This section finds the biaxial strain in the (001) plane at which the mean nearest-neighbour distance of In3SbAsP (Imm2) comes to 2.6459 Å, within 0.0010 Å, using calculations with AM05 in VASP. Calculations are available only at -0.75, 0, +0.75 and +1.5 %.

Starting at +0.75 %, the result is 2.6530 Å.

So far the value is too high. It is known that stretching a crystal usually moves its atoms apart, and this points to -0.75 % as the next setting. The calculation there gives 2.6398 Å.

The last two runs, joined by a straight line, point to about -0.06 %. The nearest setting on offer is 0 %. It gives 2.6464 Å.

The result is within the tolerance, and with that the search is complete after three runs.